For TeSe (P3_221), we look for the biaxial strain in the (0001) plane at which the density equals 6.193 g/cm³ to within 0.010 g/cm³. Each run uses LDA in CP2K. Runs are possible only at -1.6, -0.8, 0, +0.8 and +1.6 %, so the answer is limited to these settings.

A first run at 0 % yields 6.256 g/cm³.

The value so far is too high. Since stretching a crystal usually lowers its density, the next run moves to +0.8 %. It gives 6.194 g/cm³. That meets the target of 6.193 g/cm³ within the tolerance. The search ends after two runs.